Search over the strain along [0001] under uniaxial stress for a specified transverse strain in PbTiO3 (R3m)

Target: a transverse strain of −0.315 % for PbTiO3 (R3m), within 0.030 %. The setting varied is strain along [0001] under uniaxial stress, and each run is carried out with PBEsol in VASP 6.6.1. Runs are possible at -2, -1, +1 and +2 % and at no other setting.

A first calculation at −2 % returns 0.370 %. Because a crystal that is stretched in one direction usually shrinks across it and the current value is too high, the workflow selects +1 % as the next setting. It returns −0.162 %. A linear estimate from the last two results puts the target at roughly +1.9 %, so the next run is at +2 %. It gives −0.308 %. With this value inside the tolerance, the workflow finishes.